### Finding the strain along [010] under uniaxial stress that gives K2NaGaP2 (Ibam) a chosen transverse strain

For K2NaGaP2 (Ibam), the question is at which strain along [010] under uniaxial stress the transverse strain reaches −0.386 %, within 0.090 %. Calculations with PBE in VASP 6.6.1 answer it one run at a time. Only the following settings can be computed: -3, -1.5, +1.5 and +3 %.

The search opens at +3 %, with a result of −0.785 %.

It is known that a crystal that is stretched in one direction usually shrinks across it. Because the result obtained so far is too low, the next run uses +1.5 %, and it yields −0.419 %. That result lies within the tolerance, and the search ends here, after two runs.